Solution: tuning the mean nearest-neighbour distance of Al3SbAsP (P3m1) through the biaxial strain in the (0001) plane

Problem: at which biaxial strain in the (0001) plane does the mean nearest-neighbour distance of Al3SbAsP (P3m1) reach 2.4218 Å, within 0.0020 Å? I answer this with PET-MAD-S 1.6 calculations in UPET. Runs are only possible at -4.5, -3, -1.5 and 0 %.

A first run at 0 % yields 2.4557 Å. With the value too high, I use the fact that stretching a crystal usually moves its atoms apart and pick -1.5 % next. This gives 2.4463 Å. A straight line through the last two runs reaches the target at about -5.4 %. The nearest available setting is -4.5 %, which gives 2.4217 Å. Answer: -4.5 %. The value there, 2.4217 Å, meets the target after three runs.